**Matching a wanted band gap among crystals that contain magnesium**

Among 11 crystals that contain magnesium, we look for one whose band gap is 0.4 eV, give or take 0.1 eV, using PBE in GPAW to calculate one candidate after another. Each candidate's mean nearest-neighbour distance has been calculated before. The values are as follows.

```
candidate    structure  mean nearest-neighbour distance (Å)
Mg6HgSn         P4/mmm                                 3.13
MgGeO2            P3m1                                 2.01
Mg3In3Ge2           Pm                                 2.88
MgCdCo4O8        F-43m                                 1.95
MgZn5Hg2Te8       P3m1                                 2.71
MgSiN2           I-42d                                 1.85
MgCuAsCl         I-4m2                                 2.58
MgIn2S4         spinel                                 2.53
CaMgH4          P2_1/m                                 2.02
LaMg         CsCl type                                 3.44
MgCdAg2         P4/mmm                                 2.91
```

Earlier results for crystals that contain magnesium show that those with a larger mean nearest-neighbour distance mostly have a smaller band gap. This guides the choice of the next candidate.

1. For MgCdCo4O8, the first candidate, the result is 0.6 eV.
2. The result lies above the target. We move to a crystal with a larger mean nearest-neighbour distance, CaMgH4 (2.02 Å), and get 2.4 eV.
3. Contrary to the rule of thumb, CaMgH4 lands further from the target, a sign that mean nearest-neighbour distance alone does not decide the outcome. We go on. Since the result is too high, the search turns to Mg3In3Ge2, whose mean nearest-neighbour distance is larger at 2.88 Å. Its result is 0.0 eV.
4. A straight-line estimate from the last two runs calls for a mean nearest-neighbour distance of around 2.74 Å. Next comes MgZn5Hg2Te8, the nearest remaining candidate at 2.71 Å, which gives 0.4 eV.

That matches the target of 0.4 eV within the tolerance, so the search ends with this crystal.